Which of 10 crystals that contain titanium has a density of 4.46 g/cm³, within 0.10 g/cm³, is determined by calculating the density for one candidate at a time with vdW-DF2 in SIESTA. Values of mean atomic mass, already known, are tabulated for the candidates below.

```
candidate   structure  mean atomic mass (u)
Ti2CN            R-3m                 30.44
Zr2HfTiSi4         Pm                 65.14
TiPbBr6            R3                 91.81
Hf3TiO8          C2/m                 59.28
TiTaC2           R-3m                 63.21
Ti8O13            R-3                 28.14
Ba3Ti2SnO9       Pmm2                 51.36
TiVO4            Cmmm                 27.13
Ti3VB4             Pm                 29.72
Ti4ZnSiC2       P-6m2                 38.62
```

A trend is known from earlier results for crystals that contain titanium: a higher mean atomic mass mostly goes with a higher density. It is applied here to guide the choice.

A value of 6.06 g/cm³ is calculated for the first candidate, Zr2HfTiSi4. A lower mean atomic mass is sought because the last value is too high. The candidate Ba3Ti2SnO9 (51.36 u) is taken and gives 5.79 g/cm³. As the last value lies above the target, Ti4ZnSiC2, with a lower mean atomic mass of 38.62 u, follows. It yields 4.50 g/cm³. The target is met by Ti4ZnSiC2, at 4.50 g/cm³, after three runs.